Which of these 15 crystals that contain erbium has a volume per atom of 23.37 Å³, within 0.40 Å³? I answered this with PBE calculations in VASP, one candidate after another. For each candidate the table gives the known mean atomic mass.

| candidate | mean atomic mass (u) |
|---|---|
| Er3V11B4 (P6/mmm) | 61.4 |
| Er3CrBeS7 (P6_3) | 65.6 |
| ErMn9Cd2 (P4/mbm) | 73.9 |
| Er4Ni6RhP6 (Im-3m) | 77.1 |
| ErMn2Al8Ga2 (Cmcm) | 48.6 |
| ErNiSn4 (Cmmm) | 116.8 |
| Er2V9Co3 (Cmcm) | 69.3 |
| Er4Ga12Ni (Im-3m) | 92.0 |
| Er4MgCo (F-43m) | 125.4 |
| Er3Co6Sn5 (Immm) | 103.5 |
| Er3Cr4Pd8 (Fm-3m) | 104.1 |
| ErAl4Fe8 (I4/mmm) | 55.5 |
| Er4MnSb2 (I4/m) | 138.2 |
| Er4Ni2B5 (Pmm2) | 76.4 |
| Er2V12GaGe11 (P-6m2) | 69.8 |

I rely on a trend seen in earlier results for crystals that contain erbium: those with a higher mean atomic mass mostly have a larger volume per atom. The first candidate is Er3V11B4, and its volume per atom comes out as 14.41 Å³. Too low, so I move to a higher mean atomic mass and pick ErNiSn4 (116.8 u). The result is 23.40 Å³. This is the crystal I was looking for.